The aim of this part was to find the pressure at which the density of TaS2 (P6_3/mmc) reached 7.567 g/cm³, within 0.030 g/cm³. To answer this, calculations were run with PBE+D3(BJ) in the unnamed code. Runs were possible only at the settings 0, 1.5, 3 and 6 GPa, so the calculations were limited to these values.

A first run was made at 0 GPa. It gave 7.162 g/cm³. At this point the value was too low. From physics, pressure raises the density. Following this, 1.5 GPa was run next and gave 7.369 g/cm³.

The last two runs, joined by a straight line, pointed to about 2.9 GPa. Since the nearest available setting was 3 GPa, the run was made there. It gave 7.549 g/cm³. As this was close enough to 7.567 g/cm³, the search was finished.